Among 8 sheets that contain selenium, one with an ionisation energy within 0.030 eV of 5.946 eV is sought. Calculations are performed with r2SCAN in the unnamed plane-wave code for a single candidate at a time. The calculations were performed on structures that had been relaxed with PBE+D3(BJ) beforehand. The band gap of each candidate is known from earlier calculations and is listed below.

```
candidate          form  band gap (eV)
GeSeS      single layer          0.192
Hf2Se3S        2 layers          0.811
In2SeS         2 layers          1.609
PtSe2      single layer          1.579
TiPtSnSe6  single layer          0.685
ZrSe3      single layer          0.543
HfSe2      single layer          1.203
Sb2TeSeS       3 layers          0.678
```

In earlier results for sheets that contain selenium, the crystals with a larger band gap mostly also have a higher ionisation energy. The search makes use of this.

1. Starting with HfSe2, one obtains an ionisation energy of 6.676 eV.
2. As the result exceeds the target, the next candidate should have a smaller band gap. GeSeS, at 0.192 eV, is chosen and yields 5.952 eV.

This result matches the target within the tolerance, so the crystal is the one being looked for. The search required two runs.